### Ba2SrTi3O9 (Cm): setting the in-plane stress by means of the biaxial strain in the (001) plane

The question is at which biaxial strain in the (001) plane the in-plane stress of Ba2SrTi3O9 (Cm) reaches -3.23 GPa, within 0.30 GPa. Calculations with r2SCAN in VASP provide the answer. Only the settings -1, -0.5, +0.5 and +1 % can be examined, as the runs are restricted to these values.

At +1 %, the initial run yields 2.89 GPa.

It is known that more stretching needs more tensile stress. As the result so far was too high, the search continued with -0.5 %, yielding -1.68 GPa.

According to a linear estimate from the last two runs, the target lies near -1.01 %. At -1 %, the nearest setting available, the calculation yields -3.43 GPa.

This is close enough to the target of -3.23 GPa, and the search ended after three runs.